The question is which of 12 crystals that contain hafnium has a formation energy of -1.33 eV/atom, within 0.10 eV/atom. The formation energy is calculated for one candidate at a time with PBE in GPAW 26.7.0. Each candidate has a volume per atom from earlier calculations. These values are collected in the table.

```
candidate   structure  volume per atom (Å³)
HfPd5           F-43m                 16.52
Hf2TiC3         P-3m1                 11.85
HfSiO4          P-4m2                 10.43
Hf2SN            Pmm2                 14.80
Hf3TaNb2C6      P-3m1                 11.86
HfTaVC2           R3m                 12.66
Hf3MoSi4           Pm                 16.53
KLaHf2O6        Fm-3m                 14.25
Sr2HfRuO6      P4/mmm                 13.35
Hf2NbVSi4        Pmmm                 16.12
ZrHfSi4          F222                 16.46
MgHfAl2O6        Imm2                  9.84
```

This search draws on earlier results for crystals that contain hafnium. In those, the formation energy was mostly higher when the volume per atom was larger. The next candidate is chosen accordingly.

The search starts with Hf2NbVSi4. The result is -0.34 eV/atom. This is above the target. The next candidate should have a smaller volume per atom. The choice is KLaHf2O6 (14.25 Å³), which gives -3.13 eV/atom. The linear estimate from the last two results is a volume per atom of roughly 15.46 Å³. Hf2SN, with 14.80 Å³, is the closest of those left, and its result is -1.31 eV/atom. The crystal matches the target within the tolerance. No further candidates are needed.